Calculations with HSE06 in VASP 6.6.1, one candidate at a time, are used to find which of 11 crystals that contain magnesium has a band gap of 2.6 eV, allowing 0.1 eV.

Previous calculations supply the starting point here, namely the mean nearest-neighbour distance of each candidate:

| candidate | mean nearest-neighbour distance (Å) |
|---|---|
| MgZrTlIr (F-43m) | 2.8662 |
| MgSiP2 (I-42d) | 2.3205 |
| MgAg2SnTe4 (I-4) | 2.7860 |
| MgSe (rock salt) | 2.7281 |
| Mg4CdSe3S2 (I-4m2) | 2.5172 |
| MgBeCd2Te4 (P3m1) | 2.6789 |
| Mg2Al3GaO8 (R-3m) | 1.9272 |
| LiMg2GaS4 (I-42m) | 2.3474 |
| Mg4Te3S (Cm) | 2.6269 |
| MgS (NiAs type) | 2.5992 |
| MgBe2P2 (P-3m1) | 2.2917 |

The choice is guided by a trend seen in earlier results for crystals that contain magnesium: those with a larger mean nearest-neighbour distance mostly have a smaller band gap. The first candidate is MgBeCd2Te4, and its band gap comes out at 2.1 eV. Being too low, the result points towards a smaller mean nearest-neighbour distance, so MgS is tried next. Its mean nearest-neighbour distance is 2.5992 Å, and it yields 4.4 eV. A straight line through the last two results puts the target at a mean nearest-neighbour distance of about 2.6616 Å. Of the crystals left, Mg4Te3S comes closest with 2.6269 Å, and it gives 2.7 eV. With that, the target of 2.6 eV is met within the tolerance, and the search has found its crystal after three runs.